Which of 14 crystals that contain boron has an effective electron mass of 0.10 mₑ, to within 0.02 mₑ? To answer this, the effective electron mass is calculated for individual candidates in turn, using PBE in Quantum ESPRESSO 7.5. For each candidate, the minimum direct gap is already known from previous calculations and is listed below.

| candidate | structure | minimum direct gap (eV) |
|---|---|---|
| LiSiBO4 | I-4 | 6.930 |
| B2PN | P3m1 | 0.959 |
| ScAl2BN4 | P3m1 | 2.374 |
| B2PN | P-4m2 | 0.501 |
| AlGaBN3 | C222_1 | 3.474 |
| KBe2BCl2O3 | R32 | 5.723 |
| AgBS2 | I-42d | 2.237 |
| Al5B2As5P2 | R3m | 0.390 |
| BP | R-3m | 2.434 |
| Zn4B3SbO10 | Cm | 3.031 |
| AgBO2 | I-42d | 1.604 |
| Ba3BPO7 | P6_3mc | 3.446 |
| BaSc2B2O7 | R32 | 4.268 |
| BP | wurtzite | 2.744 |

Among crystals that contain boron, a larger minimum direct gap has in earlier results mostly gone with a larger effective electron mass. The choice of candidates is guided accordingly.

The first candidate is BP (R-3m), whose effective electron mass comes out as 0.35 mₑ. Since the result exceeds the target, the next candidate should have a smaller minimum direct gap. This is Al5B2As5P2 (0.390 eV), which gives 0.11 mₑ. This is the crystal that was sought, and the search ends.